At which biaxial strain in the (11-20) plane does TeO3 (R-3c) have a minimum direct gap of 3.38 eV, within 0.03 eV? To find out, we run HSE06 calculations in VASP at several settings. All structures had been relaxed with r2SCAN before the properties were calculated with a different method. Here the available settings are -4.5, -3, -1.5 and 0 %, and results exist for no others.

The search opens with a run at -1.5 %, which gives 3.15 eV.

That lies below the target. To learn which way to move, we add a run at -3 %, which gives 3.38 eV. With this result inside the tolerance, the search is finished.